We want to find, among 12 crystals of space group Cmc2_1, a crystal with a transverse speed of sound of 1.533 km/s, allowing 0.200 km/s either way. The transverse speed of sound is calculated one candidate after another with PBE in the unnamed plane-wave code. From earlier calculations we have the mean nearest-neighbour distance for each candidate. These values are shown below.

| candidate | mean nearest-neighbour distance (Å) |
|---|---|
| In3BN4 | 1.87 |
| Ag2CS3 | 1.98 |
| B3P2N | 1.72 |
| Si2N2O | 1.68 |
| Si2Ge3Sn | 2.46 |
| B3PN2 | 1.66 |
| Ge2N2O | 1.81 |
| Al2InN3 | 1.95 |
| ScIn2N3 | 2.14 |
| AlIn2N3 | 2.04 |
| Sr2YInTe5 | 3.01 |
| Ti2N2O | 1.86 |

Earlier results for crystals of space group Cmc2_1 show that mean nearest-neighbour distance and transverse speed of sound mostly move in opposite directions, so that a larger mean nearest-neighbour distance tends to go with a smaller value of transverse speed of sound. We use this to guide the choice among the candidates.

The first candidate is Al2InN3, and its transverse speed of sound comes out as 4.450 km/s. This is too high, so we turn to a crystal with a larger mean nearest-neighbour distance: Si2Ge3Sn, whose mean nearest-neighbour distance is 2.46 Å. It gives 3.174 km/s. We are above the target and therefore move to a larger mean nearest-neighbour distance. For Sr2YInTe5, at 3.01 Å, we find 1.713 km/s. We have therefore found the crystal we were looking for, after three runs in total.